**Finding the pressure that gives TaVSe5 (I4mm) the wanted density of states near the Fermi level**

For TaVSe5 (I4mm), the density of states near the Fermi level should come to 0.668 states/eV per atom, within 0.005 states/eV per atom, and the task is to find the pressure that does this. Calculations are made with PBEsol in GPAW 26.7.0. The setup allows runs at 0, 1.5, 3 and 6 GPa, with no settings in between or beyond these.

The run at 6 GPa comes out at 0.572 states/eV per atom. The starting point was the extreme setting, and the value it produced was too low. Because no setting lies further out, the remaining candidates are all on one side. Running 3 GPa gives 0.621 states/eV per atom.

The straight line through the two latest points crosses the target at roughly 0.1 GPa. At 0 GPa, the nearest setting, the value is 0.666 states/eV per atom. With this result inside the tolerance, the search is complete after three runs.